Take MgZn2O3 (Imm2). Which pressure gives it a lattice parameter c of 4.4773 Å, to within 0.0100 Å? We'll find out by running PBE in VASP. We can't pick any setting we like. We can run at 0, 5, 10, 15 and 20 GPa, and only there.

The first run is at 0 GPa, and it gives 4.5987 Å. Right now we are too high. Here is the physics: pressure usually shortens the lattice parameters. That points to 5 GPa. The result is 4.5374 Å. A linear estimate from the last two runs says about 9.9 GPa. Closest available is 10 GPa. It gives 4.4816 Å. That is within the tolerance. We stop here.

To sum up, here are all the runs in the order we made them.

\begin{tabular}{lr}
\hline
pressure (GPa) & c (Å) \\
\hline
0 & 4.5987 \\
5 & 4.5374 \\
10 & 4.4816 \\
\hline
\end{tabular}